**Searching single layers that contain sulfur for a target electron affinity**

The target is an electron affinity of 5.26 eV, within 0.07 eV. There are 12 single layers that contain sulfur to choose from. Candidates are calculated one by one, using rSCAN in GPAW. The structures came from an earlier relaxation. That relaxation used r2SCAN. The band gap of every candidate is known from earlier calculations. Here they are.

```
candidate    band gap (eV)
In3TeSeS             1.825
VReS4                1.149
Zr3TeSeS4            1.030
NbS2Cl2              1.941
Zr2Se3S              0.919
HfSn3S8              1.176
TiPt2TeSe4S          0.198
In2SeS               2.018
NbS2I2               1.728
ZrS2                 1.564
TiSn3S8              0.826
PtSnSe2S2            1.460
```

For single layers that contain sulfur, earlier results link two properties. When the band gap is larger, the electron affinity is mostly smaller. The search follows this trend.

The search begins with NbS2Cl2. The electron affinity is 4.05 eV. Too low. The next candidate needs a smaller band gap. That is Zr2Se3S, at 0.919 eV. Its result is 5.23 eV. The search ends here. This crystal is the one sought.